Finding a target electron affinity within films with (11-20) faces

Here 11 films with (11-20) faces are searched for an electron affinity of 2.196 eV, within 0.060 eV. PBEsol runs in VASP take them one after another. Earlier calculations give the band gap of each candidate:

| candidate | crystal structure | film | band gap (eV) |
|---|---|---|---|
| SnPb4Te4Se(11-20) | R3m | 9.1 Å | 0.7 |
| HgCdSe2(11-20) | P3m1 | 6.5 Å | 1.4 |
| KBiS2(11-20) | R-3m | 12.3 Å | 1.8 |
| AlIn2Sb2P(11-20) | P3m1 | 4.4 Å | 1.5 |
| MgZn3CdS5(11-20) | R3m | 3.9 Å | 2.7 |
| Zn3Cd2S5(11-20) | R3m | 5.9 Å | 2.3 |
| Ge2SnTe2Se(11-20) | P3m1 | 8.4 Å | 0.6 |
| GaAlN2(11-20) | P3m1 | 7.9 Å | 2.1 |
| Mg2Cd3Te5(11-20) | R3m | 4.6 Å | 2.3 |
| LiAlO2(11-20) | R-3m | 14.0 Å | 3.6 |
| TlBiTeSe(11-20) | R3m | 4.4 Å | 1.2 |

For films with (11-20) faces, a larger band gap has mostly come with a smaller electron affinity in earlier results, and the choice uses this.

1. Starting with SnPb4Te4Se(11-20) gives 3.949 eV.
2. To bring the value down, the next candidate has a larger band gap: LiAlO2(11-20) (3.6 eV). It returns 2.215 eV.

Done in two runs: this crystal is the one that was looked for.